Calculations with SevenNet-0 in SevenNet 0.13.0 are used to find the strain along [010] under uniaxial stress at which the uniaxial stress of NiCu5Sn2 (Pmm2) is -0.69 GPa, within 0.10 GPa. Within the present scheme, calculations are possible exclusively at -1.6, -0.8, +0.8 and +1.6 %.

A first calculation at +0.8 % gives 0.60 GPa. The current value is too high. It is known that more stretching needs more tensile stress. The search therefore moves to -0.8 %, which yields -0.65 GPa. Since this is within the tolerance, the search terminates here, having required two runs.